This search determines which of 10 films that contain molybdenum reaches a surface energy of 3.28 J/m² within 0.06 J/m². The surface energy is obtained with PBEsol in VASP, for one candidate per run.

For each candidate, the mean nearest-neighbour distance from earlier calculations is as follows.

```
candidate       crystal structure    film  mean nearest-neighbour distance (Å)
CaMoO4(001)                I4_1/a   8.5 Å                                1.874
NiMo(101)                  P4/mmm   8.6 Å                                2.542
TaW2Mo(010)                  Cmm2   4.5 Å                                2.581
TaMoC2(100)                  Imm2   8.8 Å                                2.116
WMoN2(11-20)                 P3m1   5.8 Å                                1.955
TiMoSi3Ge(100)                 C2   4.1 Å                                2.521
HfMoN2(11-20)               P-6m2   6.0 Å                                2.063
AlMoSi(0001)               P3_212  11.0 Å                                2.552
TiRuMo2N2(100)               Imm2   4.2 Å                                2.049
ReMo2(001)                   Fmmm  13.2 Å                                2.645
```

Earlier results for films that contain molybdenum show that those with a larger mean nearest-neighbour distance mostly have a higher surface energy. This guides the choice of candidates.

Candidate 1: TaMoC2(100). Calculated surface energy: 3.18 J/m². The value is too low. TiMoSi3Ge(100), with its larger mean nearest-neighbour distance of 2.521 Å, is calculated next and yields 1.80 J/m². TiMoSi3Ge(100) moves the result in the wrong direction. The rule based on mean nearest-neighbour distance does not hold in this case, and the search is continued. To raise the result, ReMo2(001) is chosen, whose mean nearest-neighbour distance is larger (2.645 Å). Its value is 3.25 J/m². This crystal meets the criterion, which concludes the search.